The question was which of 13 crystals that contain gallium has a volume per atom of 9.45 Å³, within 0.50 Å³. The volume per atom was calculated with r2SCAN+D4 in the unnamed plane-wave code, for one candidate at a time.

For each candidate, the mean atomic mass, which was known beforehand, is given in the following table.

| candidate | structure | mean atomic mass (u) |
|---|---|---|
| AlGa3O6 | R3 | 33.21 |
| Ga2SeS | P-6m2 | 62.62 |
| GaBSbN | P-6m2 | 54.08 |
| GaAlN2 | P3m1 | 31.18 |
| Al2Ga3BiAs4 | R3m | 77.18 |
| GaCuSiO4 | Cc | 32.19 |
| GaInCu2O4 | P-6m2 | 46.95 |
| Al2Ga3As4P | R3m | 59.38 |
| GaS | P6_3/mmc | 50.89 |
| Ga6AsPN4 | P3m1 | 48.36 |
| GaAlSb2 | Pmn2_1 | 85.06 |
| Al2GaInS6 | R3 | 43.09 |
| Al3GaAs2P2 | P-1 | 45.31 |

The candidates were chosen with the help of earlier results for crystals that contain gallium, in which a higher mean atomic mass mostly goes together with a larger volume per atom. The first candidate taken was GaAlSb2, and its volume per atom came out as 28.82 Å³. Too high a result was obtained, and the next candidate, AlGa3O6, was picked for its lower mean atomic mass of 33.21 u. Its result is 9.27 Å³. This crystal is therefore the one that was looked for, and the search was ended there.